What share of Cu replaced by Ag brings the volume per atom of Cu2O (Pn-3m) to a target value

Using PBE in the unnamed code, I searched for the share of Cu replaced by Ag at which Cu2O (Pn-3m) has a volume per atom of 18.1 Å³, within 0.3 Å³. As for the grid, it covers 0, 25, 50, 75 and 100 % and nothing in between, since no other settings could be run.

First try: 75 %, which gives 17.2 Å³. Since the value is too low and a single point gives no direction, I tried 100 % next, which gives 18.6 Å³. No setting hits the target. The target of 18.1 Å³ lies between the results for 75 % and 100 %, two neighbouring settings, but neither is within tolerance. The closest is 100 % at 18.6 Å³, and a straight line between the two results reaches the target at about 91 %.